I search 8 crystals that contain nickel for a transverse speed of sound of 2.61 km/s, allowing 0.03 km/s. One candidate at a time, I compute the transverse speed of sound with PET-OMat-S in UPET. From earlier calculations, the candidates have the following mean nearest-neighbour distances.

```
candidate	mean nearest-neighbour distance (Å)
Mn2Ni9Pt (P4/mmm)	2.517
NiCuRh (Imm2)	2.572
GdCoNi4 (Cmmm)	2.483
CoNiSn8 (C222)	2.710
Ni3Pd2PtRu2 (Pmm2)	2.615
NiCu2AuSn2 (I4mm)	2.589
FeCo2Ni2 (I4/mmm)	2.467
Li2NiP2O7 (Imma)	1.651
```

In earlier results for crystals that contain nickel, the transverse speed of sound is mostly lower when the mean nearest-neighbour distance is larger. This tells me which candidate to try.

My first choice is Mn2Ni9Pt, which gives 2.95 km/s. The value is too high, so the next candidate is CoNiSn8, with a larger mean nearest-neighbour distance of 2.710 Å. It yields 1.95 km/s. A straight line through the last two results puts the target at a mean nearest-neighbour distance of about 2.583 Å. Of the crystals left, NiCu2AuSn2 comes nearest (2.589 Å), and it gives 1.82 km/s. The value for NiCu2AuSn2 moved the wrong way. The mean nearest-neighbour distance is clearly not the only thing that counts, and I continue. To bring the value up I need a smaller mean nearest-neighbour distance, so I calculate NiCuRh (2.572 Å) and find 2.62 km/s. This is the crystal I was looking for, found after four runs.